Which of 15 crystals of space group Imm2 has a density of 5.819 g/cm³, within 0.200 g/cm³? We compute the density one candidate at a time with MACE-MPA-0+D3(BJ) in MACE 0.3.16.

Candidates and their mean atomic mass, known beforehand:

```
candidate   mean atomic mass (u)
WSeS                          98
BaSrHf2O6                     68
BaSrZr2O6                     50
CaSc2TiO6                     27
Si2GeSnO8                     31
In5Sb2As2P                   100
HfGeSn2O8                     51
SiGeO4                        27
Hf3Ge3N8                      62
Al2GaAsP2                     43
Zn4CdTeSe4                    82
LaSc3S6                       47
BaSrTi2O6                     42
YScGaN3                       41
Al2BP3                        26
```

Earlier results for crystals of space group Imm2 show that those with a higher mean atomic mass mostly have a higher density, which guides the choice.

First up is Al2BP3: 2.566 g/cm³. Since the value is too low, we pick Hf3Ge3N8 with its higher mean atomic mass (62 u) and obtain 8.835 g/cm³. Since the value is too high, we pick CaSc2TiO6 with its lower mean atomic mass (27 u) and obtain 3.721 g/cm³. The last two results, joined by a straight line, suggest a mean atomic mass of roughly 41 u. The remaining candidate nearest to it, YScGaN3 at 41 u, yields 5.772 g/cm³. That matches 5.819 g/cm³ within tolerance, and this crystal is the one looked for, found after four runs.